# Finding the pressure that gives SrZrAl2O6 (R32) a target density

Using PBEsol in GPAW, the pressure was adjusted from run to run to bring the density of SrZrAl2O6 (R32) to 5.490 g/cm³, within 0.020 g/cm³. The available settings are limited to 0, 4, 8, 12 and 16 GPa.

Starting at 0 GPa, the value obtained is 5.334 g/cm³.

The current value is too low, and pressure raises the density. The search therefore continued with 8 GPa, which produced 5.550 g/cm³.

The last two runs, joined by a straight line, point to about 5.8 GPa. Taking the nearest available setting, 4 GPa, gives 5.446 g/cm³.

Neither 4 GPa nor 8 GPa gives a result within the tolerance, although 5.490 g/cm³ lies between them. Of the two, 4 GPa is nearer, with 5.446 g/cm³. A linear estimate between the two results puts the target at about 5.7 GPa.